**Screening crystals that contain nitrogen for a target elastic constant C44**

We sought, among 12 crystals that contain nitrogen, a crystal with an elastic constant C44 of 177.75 GPa to within 6.00 GPa. Candidates were calculated one after another with SevenNet-l3i5 using SevenNet 0.13.0. The volume per atom of each candidate, known from earlier calculations, is listed in the following table.

```
candidate           volume per atom (Å³)
Lu3GaInN5 (R3m)                   12.564
TiPbN2 (P-6m2)                    14.672
YTi3N (Pm-3m)                     16.437
VCr2N3 (R32)                       8.267
GaN (rock salt)                    9.763
Y2ScBN4 (I4/mmm)                  12.531
Li16Sb2N8O (R-3)                   9.977
TiVCN (P4/mmm)                     9.355
Sc3InN (Pm-3m)                    17.925
NaAu2N (P4/mmm)                   21.244
Ti2Ta4C3N3 (P-62m)                10.974
In3AsN2 (P3m1)                    19.692
```

For crystals that contain nitrogen, earlier results indicate that the elastic constant C44 is mostly lower where the volume per atom is larger. The search made use of this relation.

The search started with GaN, whose elastic constant C44 comes out as 166.08 GPa.

As the result falls short of the target, we turned to a crystal with a smaller volume per atom, namely TiVCN (9.355 Å³), which yields 116.58 GPa.

The outcome for TiVCN does not follow the rule of thumb, suggesting that the volume per atom accounts for only part of the variation. To raise the result, we selected a crystal with a smaller volume per atom: VCr2N3, at 8.267 Å³. Its calculation yields 175.18 GPa.

The result lies within the tolerance, and this crystal is therefore the one sought.